At which pressure does the mean nearest-neighbour distance of ZnHgTeS (P3m1) come to 2.4715 Å, within 0.0040 Å? Calculations with PBEsol, run in VASP, are used to settle this. Runs are possible only at the following settings: 0, 1.5, 3, 4.5 and 6 GPa.

The initial run is made at 6 GPa and returns 2.4326 Å. It is known that pressure usually brings the atoms closer together. With the value so far too low, the workflow continues on the side this indicates and calculates 4.5 GPa, which yields 2.4511 Å. A linear estimate based on the last two runs gives about 2.8 GPa, and the run at the nearest available setting, 3 GPa, results in 2.4717 Å. With this, the target of 2.4715 Å is met within the tolerance, and no further runs are needed.